In this protocol the maximum atomic spin moment of 10 films that contain silicon is calculated one crystal after the other with r2SCAN in the unnamed code until one of them reaches 2.27 μB within 0.06 μB. The starting point is the density of states near the Fermi level of the candidates, taken from earlier calculations and given in the following table.

```
candidate           crystal structure                     film  DOS within 0.2 eV of the Fermi level (states/eV per atom)
Ti2VSi2Ge(010)                      –    9 Å, V at the surface                                                      0.594
CrFe2MoSi4(001)                     –   9 Å, Cr at the surface                                                      0.511
AlFe4Si2(001)                       –  10 Å, Si at the surface                                                      0.504
VNi4Si2Ge(100)                      –    9 Å, V at the surface                                                      0.437
TaFe2MoSi4(001)                     –   9 Å, Ta at the surface                                                      0.570
FeMoSi2(001)                        –   9 Å, Mo at the surface                                                      0.507
HfCoNiSi2(100)                  I-4m2                    5.6 Å                                                      0.622
Ta2NbV2Si2Ge2(001)                  –   13 Å, V at the surface                                                      0.737
Zr2TiVSi4(100)                      –    8 Å, V at the surface                                                      0.490
Mn5Al3Co10Si2(110)                  –  10 Å, Si at the surface                                                      0.376
```

For films that contain silicon, earlier results indicate that a higher density of states near the Fermi level mostly comes with a smaller maximum atomic spin moment, so the next candidate is picked accordingly.

The first candidate is AlFe4Si2(001), for which the maximum atomic spin moment comes out as 2.56 μB. The result is above the target, so we continue with CrFe2MoSi4(001), a candidate with a higher density of states near the Fermi level (0.511 states/eV per atom), and obtain 3.07 μB. The result for CrFe2MoSi4(001) moved away from the target, contrary to the rule of thumb, so the density of states near the Fermi level is evidently not the only factor. The search continues nonetheless. Since the result lies above the target, we turn to a crystal with a higher density of states near the Fermi level, namely HfCoNiSi2(100) at 0.622 states/eV per atom. It gives 1.26 μB. From the last two results on a straight line, the target lies at about 0.560 states/eV per atom in density of states near the Fermi level. The run on TaFe2MoSi4(001) (0.570 states/eV per atom) gives 2.22 μB. That agrees with the target of 2.27 μB closely enough, so this is the crystal in question, and the search stops.